The task was to find a crystal with a work function of 4.027 eV, within 0.050 eV, among 12 films that contain tellurium. Calculations used PBE in the unnamed code, one crystal after another.

We started from earlier results. The table gives the mean nearest-neighbour distance for each candidate.

| candidate | crystal structure | film | mean nearest-neighbour distance (Å) |
|---|---|---|---|
| InMo3Te3(0001) | P6_3/m | 11.5 Å | 2.8103 |
| Pt3Te4Se2(010) | Cm | 7.9 Å | 2.5592 |
| Ta4InTe4Se4(001) | F-43m | 16.8 Å | 2.6295 |
| SnPb2Te2Se(10-10) | P-3m1 | 3.9 Å | 2.9382 |
| Ti3TeS2(10-10) | – | 8 Å, Te at the surface | 2.4604 |
| Pd3Te4S2(10-10) | – | 11 Å, S at the surface | 2.5614 |
| Pt3Te4(10-11) | R-3m | 10.4 Å | 2.6303 |
| La2ScWTe2(100) | – | 9 Å, W at the surface | 2.8516 |
| K2SiPbTe4(010) | C2/m | 10.5 Å | 2.9427 |
| CrNiTeSe(11-20) | – | 8 Å, Se at the surface | 2.5130 |
| Fe2TeO6(001) | P4_2/mnm | 13.4 Å | 1.9003 |
| Ge2Sb2Te5(010) | Cm | 9.2 Å | 2.8142 |

We relied on a trend seen in films that contain tellurium. Where the mean nearest-neighbour distance was larger, the work function was mostly smaller. The next candidate was picked on that basis.

The first candidate was Pt3Te4(10-11). Its work function came out as 4.824 eV. That was too high. So a crystal with a larger mean nearest-neighbour distance came next: SnPb2Te2Se(10-10), with 2.9382 Å. It gave 4.045 eV. That result lay within the tolerance. This was the crystal looked for, found after two runs.